### A search of crystals of space group R-3 for a target band gap

In this example we ask which of 10 crystals of space group R-3 has a band gap of 2.793 eV, within 0.200 eV. The band gap is calculated for one candidate at a time, using AM05 in VASP.

The table below lists the volume per atom of each candidate, as known from earlier calculations.

```
candidate	volume per atom (Å³)
Si	17.654
CaLa2MnO6	12.860
Ge	20.476
Ga2O3	10.213
AlInB2O6	9.188
C	5.522
CaSnBi2O6	15.075
Ba2TaBiO6	15.624
Al2O3	9.017
La2MnCoO6	11.319
```

To choose among the candidates, we can draw on earlier results for crystals of space group R-3. In these, crystals with a larger volume per atom mostly have a smaller band gap. To begin with, we calculate Al2O3 and find a band gap of 5.916 eV. Because this is too high, the next run is for Ba2TaBiO6, a crystal with a larger volume per atom (15.624 Å³). It yields 2.486 eV. From a straight line through the last two results we estimate a volume per atom of about 15.033 Å³. The best match among the remaining crystals is CaSnBi2O6 (15.075 Å³), for which we find 2.812 eV. This crystal meets the target within the tolerance, which concludes the search.